Which biaxial strain in the (100) plane gives Li2TaNbO6 (Amm2) the mean nearest-neighbour distance we want?

For Li2TaNbO6 (Amm2), the aim is a mean nearest-neighbour distance of 1.8997 Å, within 0.0005 Å. The question is what biaxial strain in the (100) plane gets there, and PBEsol calculations in VASP 6.6.1 answer it. The search is confined to -1.5, -0.75, 0, +0.75 and +1.5 %, as these are the only settings at which runs can be made.

A first calculation is made at 0 %. It returns 1.8971 Å. The result so far is too low, and physics points the way: stretching a crystal usually moves its atoms apart. Moving accordingly to +0.75 % gives 1.8996 Å. That is within the tolerance, so the search ends after two runs.